NiPtTe2 (R3m): the biaxial strain in the (0001) plane that gives a density of 10.086 g/cm³ within 0.009 g/cm³ is sought. Each run uses PBE+D3(BJ) in GPAW. The available settings are 0, +0.75, +1.5 and +2.25 %, and no others can be run.

First run at 0 % gives 10.267 g/cm³. As stretching a crystal usually lowers its density, a value that is too high calls for a step toward +0.75 %. That run gives 10.206 g/cm³.

Drawing a line through the last two results gives about +2.23 %. At +2.25 % the result is 10.080 g/cm³. The target is met within tolerance after three runs. No further runs.

The table below lists every run from this entry in order of execution.

```
strain (%),density (g/cm³)
0,10.267
0.75,10.206
2.25,10.080
```